The target was a band gap of 2.65 eV for LiZnPS4 (I-4), within 0.01 eV, reached by varying the thickness of a film with (100) faces. The calculations used PBE in GPAW 26.7.0. The calculations used structures relaxed beforehand with PBEsol. Runs were possible only at 5.7, 8.6, 11.4 and 14.3 Å.

At 14.3 Å, the first run gave 2.62 eV.

Run 1, at the end of the range, fell short of the target. The search therefore continued on the one remaining side with 11.4 Å, which gave 2.65 eV.

That met the target of 2.65 eV within the tolerance, which closed the search.